Goal: find the pressure at which the minimum direct gap of GaAs (zinc blende) is 1.58 eV, give or take 0.03 eV. The calculations are done with HSE06 in VASP. Before these calculations, all structures were relaxed with PBEsol. The available settings are 0, 1.5, 3 and 6 GPa, and no others can be run.

Our first run is at 6 GPa, with a result of 2.06 eV. With the first run at one end of the range and its value too high, the remaining choices all lie on one side. Running 3 GPa gives 1.75 eV.

Drawing a straight line through the last two results puts the target near 1.4 GPa. We run the closest setting, 1.5 GPa, and get 1.59 eV. This falls inside the tolerance, so the search is finished.

All runs mentioned so far are listed below in the order they were carried out.

<table>
<tr><th>pressure (GPa)</th><th>minimum direct gap (eV)</th></tr>
<tr><td>6</td><td>2.06</td></tr>
<tr><td>3</td><td>1.75</td></tr>
<tr><td>1.5</td><td>1.59</td></tr>
</table>